Selecting among films that contain aluminium by electron affinity

This section identifies which of 10 films that contain aluminium reaches an electron affinity of 4.188 eV to within 0.040 eV. Each candidate is calculated in turn with r2SCAN in GPAW. The crystal structures had been relaxed with PBEsol before these calculations.

The band gap of each candidate is known from earlier calculations and is listed below.

| candidate | crystal structure | film | band gap (eV) |
|---|---|---|---|
| GaAlAs2(11-20) | R3m | 4.0 Å | 2.0 |
| AlGa2As2P(100) | I-4m2 | 7.9 Å | 1.4 |
| Al3As2P(11-20) | P3m1 | 9.9 Å | 1.1 |
| AlGa2As3(010) | Imm2 | 12.1 Å | 1.2 |
| AlGa2AsP2(100) | I-4m2 | 7.8 Å | 1.4 |
| AlGaSbP(11-20) | P3m1 | 6.1 Å | 0.6 |
| AlGaPN(11-20) | P3m1 | 3.5 Å | 2.9 |
| Al4Ga2Bi3Sb3(11-20) | – | 9 Å, Bi at the surface | 0.7 |
| AlGaS3(100) | C2/m | 22.7 Å | 1.2 |
| AlTlAsP(11-20) | P3m1 | 10.3 Å | 0.9 |

Earlier results for films that contain aluminium show that those with a larger band gap mostly have a smaller electron affinity. This guides the choice of candidates. The first candidate is Al3As2P(11-20), with a calculated electron affinity of 4.591 eV. Being above the target, the result calls for a larger band gap. The next candidate, AlGa2As2P(100) at 1.4 eV, gives 4.104 eV. Being below the target, the result calls for a smaller band gap. The next candidate, AlGa2As3(010) at 1.2 eV, gives 4.190 eV. This crystal meets the target, and no further candidates are examined.